For CoNiPd (P3m1), runs with PBEsol in VASP search for the biaxial strain in the (11-20) plane that brings the density of states near the Fermi level to 1.184 states/eV per atom, within 0.005 states/eV per atom. Sampling is restricted to -3, -1.5, 0, +1.5 and +3 %, with nothing in between.

A first calculation at 0 % returns 1.197 states/eV per atom. One point cannot show which way lowers the value, so a second run is made at -1.5 %: 1.181 states/eV per atom. This falls within the tolerance, so the search for 1.184 states/eV per atom ends with two runs.